**Dependence of the density of MnS (R-3m) on biaxial strain in the (0001) plane**

The aim is to find the biaxial strain in the (0001) plane at which the density of MnS (R-3m) reaches 4.357 g/cm³, within 0.010 g/cm³. This is determined with SevenNet-0 calculations in SevenNet 0.13.0. Runs are available at -3.6, -2.4, -1.2 and 0 % and at no intermediate or further settings.

The first calculation is done at -2.4 % and gives 4.426 g/cm³. The result so far is too high. Since stretching a crystal usually lowers its density, the next run used 0 %, which gave 4.289 g/cm³. A straight line through the last two runs reaches the target at about -1.2 %. The nearest available setting is -1.2 %, which gives 4.354 g/cm³. This is sufficiently close to the target of 4.357 g/cm³, so the search ends after three runs.

The table below records each of the runs described above in the sequence in which they were carried out.

```
strain (%),density (g/cm³)
-2.4,4.426
0,4.289
-1.2,4.354
```